The question is this. Which of 11 crystals of four elements has a density of 6.89 g/cm³, within 0.30 g/cm³? The density is calculated for one candidate at a time, with r2SCAN in VASP 6.6.1. The table gives the mean atomic mass of each candidate. These values are known in advance.

| candidate | mean atomic mass (u) |
|---|---|
| ZrSi3Ge3C (P3m1) | 50.67 |
| Mg2AlAgS4 (Aem2) | 38.96 |
| CoCu2GeSe4 (I-42m) | 71.82 |
| MgZnHgS3 (P3m1) | 64.41 |
| ZnCd2HgSe4 (P3m1) | 100.83 |
| CdGeCO (P3m1) | 53.26 |
| Hf2Ti2MoN5 (Imm2) | 61.87 |
| YScGa2N4 (R-3m) | 41.17 |
| Hf4CoIr3Sb4 (P-43m) | 153.05 |
| TiAl3Co3Mo (R-3m) | 50.20 |
| AgPtW3Mo3 (Pmmm) | 142.79 |

Earlier results for crystals of four elements show a pattern. Those with a higher mean atomic mass mostly have a higher density. This guides the choice of candidates. First, ZrSi3Ge3C is calculated. Its density is 4.24 g/cm³. The value is too low. A higher mean atomic mass is called for, so MgZnHgS3 comes next (64.41 u). The result is 4.72 g/cm³. Too low. We move to a higher mean atomic mass and select ZnCd2HgSe4, with 100.83 u. There the value is 6.09 g/cm³. The result lies below the target. We therefore turn to a crystal with a higher mean atomic mass: AgPtW3Mo3, at 142.79 u. Its value is 15.11 g/cm³. This search closes without a result after four runs. Its guiding rule and the values found so far point to a mean atomic mass above 100.83 u and below 142.79 u. No candidate left untried lies in that window. The best approach was 6.09 g/cm³, for ZnCd2HgSe4.